On the biaxial strain in the (0001) plane required for a given mean nearest-neighbour distance of Mn2TeSe (P-6m2)

This section seeks the biaxial strain in the (0001) plane that brings the mean nearest-neighbour distance of Mn2TeSe (P-6m2) to 2.7199 Å within 0.0020 Å, using a series of PBE calculations in VASP. The set of settings at which calculations were possible is limited to -1.6, -0.8, 0, +0.8 and +1.6 %.

At 0 %, the initial run yields 2.7398 Å. At this stage the result is too high. It is known that stretching a crystal usually moves its atoms apart, and the search therefore moves to -1.6 %. This setting gives 2.7187 Å. This lies within the tolerance around the target of 2.7199 Å, and the search ends after two runs.